### Among crystals that contain lanthanum: which crystal has the density we need

We look for a density of 5.5 g/cm³, within 0.1 g/cm³, among 8 crystals that contain lanthanum. The density is calculated with PBE in VASP 6.6.1, one candidate at a time. For each candidate we already know the mean atomic mass. The table lists it.

\begin{tabular}{lr}
\hline
candidate & mean atomic mass (u) \\
\hline
LaScF2 (P4/mmm) & 55.47 \\
LaAgS2 (Pmmn) & 77.72 \\
NaLaTe2 (I4\_1/amd) & 104.27 \\
La3Pt2As (P6/mmm) & 146.97 \\
La3N (P6/mmm) & 107.68 \\
CsLa3 (P6\_3/mcm) & 137.41 \\
La2S (P4/mmm) & 103.29 \\
La3Te4 (I-43d) & 132.45 \\
\hline
\end{tabular}

Earlier results for crystals that contain lanthanum show that those with a higher mean atomic mass mostly have a higher density. We use this to guide the choice.

1. Our first calculation is for La3N. It gives 6.5 g/cm³.
2. That is too high. So next we pick a crystal with a lower mean atomic mass: LaAgS2, at 77.72 u. It gives 5.5 g/cm³.

That is close enough to 5.5 g/cm³. This crystal is the one we wanted.